For AlP (zinc blende), the question was which strain along [111] under uniaxial stress would bring the band gap to 1.85 eV, within 0.01 eV. Runs with r2SCAN in the unnamed plane-wave code were made to settle it. Only 0, +1.2, +2.4 and +3.6 % were open to calculation, so the answer had to be chosen from among these values.

A first run was made at 0 %. It gave 1.93 eV. With the first run at the end of the available range and its result too high, every remaining candidate lay on one side. We took +1.2 % next and obtained 1.89 eV. Drawing a straight line through the last two results, we estimated the target at about +2.4 %. We ran at +2.4 %, the nearest available setting, and obtained 1.85 eV. This was within the tolerance of the target, and the search ended after three runs.